### Finding a crystal with a chosen mean nearest-neighbour distance among crystals that contain copper

Among 11 crystals that contain copper, one with a mean nearest-neighbour distance of 2.58 Å is wanted. Results within 0.04 Å count as a match. The mean nearest-neighbour distance comes from PBE calculations in CP2K, done for one candidate after another. The table below shows the known mean atomic mass of each candidate.

```
candidate           mean atomic mass (u)
CoCuSi4 (R-3m)                      39.1
Hf2Cu (I4/mmm)                     140.2
NiCu (R-3m)                         61.1
CuIr (WC type)                     127.9
Cu2HgSiTe4 (I-42m)                 108.3
ScInCu2W4O16 (C2)                   53.3
NbCuO3 (R3c)                        40.9
LuYCu2 (Heusler)                    97.7
HfZnCu2Se4 (I-42m)                  85.9
NiCu2Ir (Cm)                        94.5
HfTiCu2Ge2 (I4mm)                   83.1
```

We use a trend to guide the search. For crystals that contain copper, earlier results link a higher mean atomic mass to a larger mean nearest-neighbour distance in most cases.

For the first run, I chose LuYCu2. Its calculated mean nearest-neighbour distance is 2.98 Å. This is too high. The next choice is NiCu, which has a lower mean atomic mass of 61.1 u. Its result is 2.52 Å. The last result is below the target. So I looked for a higher mean atomic mass. HfTiCu2Ge2 has a mean atomic mass of 83.1 u and gives 2.60 Å. This crystal meets the target. No further candidates need to be checked.